Using the unnamed code with PBE, a series of runs is made to locate the biaxial strain in the (001) plane at which the mean nearest-neighbour distance of ZrTiN2O (Cc) matches 1.935 Å to within 0.002 Å. Runs may be carried out at -3, -2, -1 and 0 %, and at no other settings.

The first run, at 0 %, gives 1.966 Å.
It is known that stretching a crystal usually moves its atoms apart. With the present value too high, the search therefore moves to −2 %, which returns 1.945 Å.
Fitting a straight line to the last two results puts the target at roughly −3.0 %. The closest setting that can be used is −3 %, and it gives 1.935 Å.
That lies within tolerance of the target of 1.935 Å, and the search stops after three runs.